The target is a density of 3.000 g/cm³ ± 0.020 g/cm³ for Si3Ge (R3m). The biaxial strain in the (0001) plane is varied, and each setting is evaluated with r2SCAN+rVV10 in VASP. No settings other than -3, -1.5, 0, +1.5 and +3 % are accessible in the calculations.

Starting at +1.5 % gave 3.080 g/cm³.

Because stretching a crystal usually lowers its density, a result that is too high indicates on which side the next setting lies. +3 % was therefore run, giving 3.008 g/cm³. The target of 3.000 g/cm³ is thereby met within the tolerance, and the search was stopped.